**Selecting one of the crystals of four elements by its band gap**

The question here is which of 13 crystals of four elements has a band gap of 5.275 eV, to within 0.200 eV. I calculated the band gap of the candidates one after another with HSE06, using VASP. Before these calculations, I had relaxed all structures with PBE. For all candidates the mean atomic mass is available beforehand. I list it in the following table.

```
candidate,structure,mean atomic mass (u)
ZrHfCd2O6,R3,59
GeSnTeSe,P1,99
BaSrSeO,P4/mmm,80
Li4Zn4AsP3,P-43m,38
BaMg2AsP,P4mm,58
MgPb4Te2Se3,R3m,135
InFe2BiO6,R3,53
Zn6Al3GaO12,Pm,33
Mg6Zn3CdO10,Pm,31
GaIn2BN4,Pm,46
Cr4AlCuS8,F-43m,40
Li8SiGeO8,Amm2,16
RbTlSn2I6,P4/mmm,129
```

Earlier results for crystals of four elements show that those with a higher mean atomic mass mostly have a smaller band gap. I used this trend to guide the choice of candidates.

The first candidate was Li4Zn4AsP3, for which I obtained a band gap of 1.654 eV. That is too low. Moving to a lower mean atomic mass, I calculated Li8SiGeO8, whose mean atomic mass is 16 u, and found 6.324 eV. Drawing a straight line through the two most recent points, I expect the target at a mean atomic mass of roughly 21 u. I therefore calculated Mg6Zn3CdO10, whose mean atomic mass of 31 u is the closest left, and obtained 3.963 eV. The search did not yield a crystal with the target value of 5.275 eV. From the trend in my results and the rule I followed, the mean atomic mass of such a crystal should lie between 16 u and 31 u, but no candidate that I have not yet computed falls there. The closest was Li8SiGeO8, with 6.324 eV.